## Tuning Y2GaInO6 (R3) to a target lattice parameter c by way of the pressure

For Y2GaInO6 (R3), the pressure is varied until the lattice parameter c is 14.5723 Å within 0.0400 Å. Each run is a PBEsol calculation in VASP 6.6.1. The settings open to us are limited to 0, 4, 8, 12 and 16 GPa.

At 8 GPa the result is 14.2230 Å. Next run: 0 GPa, chosen because the value is too low and pressure usually shortens the lattice parameters. It gives 14.5989 Å. Close enough to 14.5723 Å, and the search stops here.